## Screening crystals with the zinc-blende structure by mean nearest-neighbour distance

Which of 13 crystals with the zinc-blende structure has a mean nearest-neighbour distance of 1.96 Å, within 0.03 Å? The mean nearest-neighbour distance is calculated with SCAN in VASP 6.6.1, one candidate at a time.

The mean atomic mass of each candidate is already known:

\begin{tabular}{lr}
\hline
candidate & mean atomic mass (u) \\
\hline
CdO & 64 \\
BeSe & 44 \\
BeTe & 68 \\
BeS & 21 \\
SiC & 20 \\
HfC & 95 \\
InSb & 118 \\
HgSe & 140 \\
GaN & 42 \\
AlSb & 74 \\
BeO & 13 \\
CoN & 36 \\
MgO & 20 \\
\hline
\end{tabular}

Among crystals with the zinc-blende structure, a higher mean atomic mass has mostly gone with a larger mean nearest-neighbour distance in earlier results. The choice follows this trend.

AlSb comes first. Its mean nearest-neighbour distance is 2.67 Å.

Too high. Next comes BeO, with a lower mean atomic mass of 13 u. Result: 1.64 Å.

By a straight line through the two latest results, the target lies near a mean atomic mass of 32 u. CoN, at 36 u, is nearest and gives 1.83 Å.

A straight line through the last two results puts the target at a mean atomic mass of about 52 u. BeSe comes nearest among those left, at 44 u, and gives 2.23 Å.

A linear estimate from the last two results gives a mean atomic mass of about 39 u. The closest remaining candidate is GaN, with 42 u. It gives 1.95 Å.

The result lies within the tolerance, so this is the crystal being sought.